AlGa3P4 (R3m): the biaxial strain in the (0001) plane needed for a wanted minimum direct gap

At which biaxial strain in the (0001) plane does the minimum direct gap of AlGa3P4 (R3m) reach 1.81 eV, within 0.03 eV? I answer this with PBE calculations in Quantum ESPRESSO. Runs are available at -1.2, 0, +1.2 and +2.4 % and at no other settings.

Starting at 0 %, I get 1.67 eV. This is too low. A single run does not tell me the direction, so I add a run at +1.2 % and get 1.43 eV. The linear estimate from the last two runs is about -0.7 %. I run the closest setting, -1.2 %, and get 1.82 eV. The value is close enough to 1.81 eV, so I end the search after three runs.